### Setting the density of MgZn2O3 (P3m1) by biaxial strain in the (0001) plane

We looked for the biaxial strain in the (0001) plane that brings the density of MgZn2O3 (P3m1) to 4.81 g/cm³ (tolerance 0.01 g/cm³), calculating with rigid-ion Morse in LAMMPS. Only -3, -2, -1 and 0 % can be used as settings for the runs.

A first calculation at 0 % yields 4.77 g/cm³.
So far the result is too low, and stretching a crystal usually lowers its density. That points to -2 %, which gives 4.85 g/cm³.
The last two points, joined by a straight line, meet the target at about -1.0 %. We used -1 %, the nearest setting, which gives 4.81 g/cm³.
That is within the tolerance of the target, so the search stops here.

The runs described above are listed below in the order in which they were carried out.

| strain (%) | density (g/cm³) |
|---|---|
| 0 | 4.77 |
| -2 | 4.85 |
| -1 | 4.81 |